Among 11 crystals with the rock-salt structure, one with a lattice parameter a of 5.872 Å, within 0.080 Å, was sought by calculating candidates in sequence with the unnamed code and rVV10. For all candidates the mean atomic mass is known beforehand, as shown here.

```
candidate  mean atomic mass (u)
NbN                          53
PbS                         120
MgO                          20
TiN                          31
PbTe                        167
SrO                          52
SnO                          67
SnS                          75
CsF                          76
PbSe                        143
CdO                          64
```

For crystals with the rock-salt structure, earlier results indicate that the lattice parameter a is mostly larger where the mean atomic mass is higher. I chose the candidates accordingly.

I began with MgO, which gave 4.252 Å. As the result was below the target, the next candidate needed a higher mean atomic mass. CsF, with 76 u, gave 5.984 Å. From the last two results, a linear estimate pointed to a mean atomic mass of about 72 u. Among the remaining candidates, SnS was closest, with 75 u, and its result was 5.891 Å. That places the crystal within the tolerance, and the search among the candidates ended there.